The aim was to find the pressure at which the lattice parameter b of PtIrGe2 (Pmn2_1) reached 5.536 Å, within 0.004 Å. Calculations with PET-OMat-S in UPET 0.3.1 were used to answer this. The workflow allowed runs at 0, 3, 6, 9 and 12 GPa and at no other settings.

The search began at 0 GPa, which gave 5.575 Å.

The current value was too high, and pressure usually shortens the lattice parameters. Accordingly, 6 GPa was chosen as the next setting. Its run gave 5.535 Å.

This was within the tolerance of the target, and the search ended after two runs.

An interpolation between the runs placed the exact value of 5.536 Å at about 5.85 GPa.